The aim is to identify the thickness of a film with (111) faces for which Al3Co (Cu3Au type) exhibits a work function of 4.451 eV within 0.002 eV. The calculations employ LDA as implemented in GPAW 26.7.0. Runs could be performed exclusively at 4.3, 6.5, 8.6 and 10.8 Å, and no intermediate settings were considered.

An initial calculation at 6.5 Å yields 4.536 eV. The result exceeds the target. As the direction of the dependence is not yet known, a further run at 10.8 Å is performed, yielding 4.446 eV. The target is located between the runs at 6.5 Å and 10.8 Å. Accordingly, 8.6 Å is tried next and gives 4.452 eV. This value lies within the tolerance, and the search therefore ends after three runs.